To find which of 12 crystals of space group R3m reaches a minimum direct gap of 2.5 eV within 0.1 eV, the candidates are calculated in turn with PBEsol in Quantum ESPRESSO 7.5. Earlier calculations provide the volume per atom for every candidate, as shown in the following table.

| candidate | volume per atom (Å³) |
|---|---|
| Ge2SiN4 | 9.4 |
| Ba4GeTe4Se | 37.3 |
| MgZn3HgS5 | 21.0 |
| Al3InP4 | 21.6 |
| BaMgSO | 19.6 |
| GeC | 11.9 |
| CaAlInO4 | 12.5 |
| Mg2AsI | 31.2 |
| HgPbSeS | 24.1 |
| Cs2SiI3Cl3 | 36.3 |
| ZnS | 19.2 |
| ZnHg2PbTe4 | 35.3 |

Earlier results for crystals of space group R3m show that those with a larger volume per atom mostly have a smaller minimum direct gap. The next candidate is chosen with this in mind.

1. The first candidate is Al3InP4, with a calculated minimum direct gap of 1.9 eV.
2. Because the value is too low, the search turns to CaAlInO4, which has a smaller volume per atom (12.5 Å³). The calculation gives 2.5 eV.

With this result inside the tolerance, the crystal is identified, and the workflow stops after two runs.